### Search over biaxial strain in the (001) plane for a target in-plane stress in LiInO2 (P4/nmm)

We asked at which biaxial strain in the (001) plane the in-plane stress of LiInO2 (P4/nmm) reaches -1.307 GPa, to within 0.200 GPa, and answered this with PBE+D3(BJ) calculations in Quantum ESPRESSO 7.5. Runs could be performed only at -1.5, -0.75, +0.75 and +1.5 %.

A first run at -1.5 % gives -2.670 GPa. At this point the value is too low. It is known that more stretching needs more tensile stress. Following this, we chose +0.75 %, which gives 1.194 GPa. The linear estimate based on the last two runs is about -0.71 %. At -0.75 %, the nearest setting available, the result is -1.284 GPa. This is within the tolerance, so the search is complete.